Goal: among 14 crystals that contain scandium, one with a mean nearest-neighbour distance of 2.086 Å, within 0.040 Å. Candidates run one by one with PBE in the unnamed code.

Candidates and their known mean atomic mass:

| candidate | structure | mean atomic mass (u) |
|---|---|---|
| ScNb2AlPb4O12 | Amm2 | 64 |
| ScAlO3 | R-3c | 24 |
| Sc2AlN3 | P-3m1 | 26 |
| ScInO3 | P6_3/mmc | 42 |
| ScTa2V | Pmm2 | 114 |
| ScHg2SbO6 | Fm-3m | 66 |
| Sc2Ta2GaAs | F222 | 99 |
| ScBO3 | R-3c | 21 |
| YSc3AlN5 | R3m | 32 |
| ScAl3N4 | Pm-3m | 23 |
| ScGaInN3 | C2/c | 45 |
| ScTaO4 | P-4m2 | 48 |
| Y2Sc3InN6 | Pm | 43 |
| Y3ScAu4 | Im-3m | 137 |

The choice is guided by earlier results for crystals that contain scandium: where the mean atomic mass is higher, the mean nearest-neighbour distance is mostly larger. Beginning with Y2Sc3InN6, the result is 2.164 Å. The result is too high, so YSc3AlN5 follows, its mean atomic mass lower at 32 u. Result 2.240 Å. Against the rule of thumb, YSc3AlN5 lies further from the target. Mean atomic mass is not the whole story. Continuing. To bring the result down, ScBO3 was tried, having a lower mean atomic mass of 21 u. It gives 1.538 Å. Linear estimate from the last two results: mean atomic mass about 30 u. Closest remaining is Sc2AlN3, at 26 u, giving 2.172 Å. This is too high, so a crystal with a lower mean atomic mass is taken next: ScAl3N4, whose mean atomic mass is 23 u. It gives 2.108 Å. That meets the target. The search ends with this crystal after five runs.